Task: find the strain along [100] under uniaxial stress at which the volume per atom of Sr2TaFeO6 (P4/mmm) reaches 12.67 Å³, within 0.01 Å³. Calculations with r2SCAN in VASP. Runs are available only at -1.6, -0.8, 0, +0.8 and +1.6 %.

At 0 %: 12.71 Å³. Value so far is too high. Since stretching a crystal usually gives it more volume, the next setting is -0.8 %, which gives 12.66 Å³. This is within the tolerance around the target of 12.67 Å³, so the search ends here after two runs.